Mean nearest-neighbour distance of NiCu2Ag (R3m) as a function of strain along [0001] under uniaxial stress

To find the strain along [0001] under uniaxial stress that gives NiCu2Ag (R3m) a mean nearest-neighbour distance of 2.547 Å (within 0.001 Å), we ran a series of MACE-MPA-0 calculations in MACE 0.3.16. Only the settings -2, -1, 0, +1 and +2 % can be used here, so any value in between has to be judged from these runs.

We start at 0 %. This gives 2.561 Å. The current value is too high, and stretching a crystal usually moves its atoms apart. This points to -2 % as the next setting. The run gives 2.547 Å. That meets the target within the tolerance, which ends the search after two runs.